Which of 11 crystals of space group P2_1 has a volume per atom of 14.1 Å³, within 0.5 Å³? The volume per atom is calculated with PET-OMat-S in UPET 0.3.1, one candidate at a time. Each candidate's mean atomic mass is known beforehand and is shown in the following table.

\begin{tabular}{lr}
\hline
candidate & mean atomic mass (u) \\
\hline
GaFe2N & 48.85 \\
Pd4Ge2SnPb & 112.11 \\
HfMoO4 & 56.41 \\
CoAuAs2S2 & 78.31 \\
CoReSi2 & 75.33 \\
NiRuGe2 & 76.26 \\
ZnTl2Br4 & 113.39 \\
FeNiSiGe & 53.81 \\
IrRuSiGe & 98.50 \\
Ba2Al4AsP3 & 55.04 \\
PdWGe2 & 108.88 \\
\hline
\end{tabular}

Since earlier results for crystals of space group P2_1 show a higher mean atomic mass mostly going with a larger volume per atom, the mean atomic mass is used to guide the choice.

The first candidate is CoAuAs2S2, and its volume per atom comes out as 17.2 Å³. This is above the target, and NiRuGe2 is chosen next for its lower mean atomic mass of 76.26 u. It yields 13.8 Å³. This matches the target of 14.1 Å³, so the search stops with this crystal.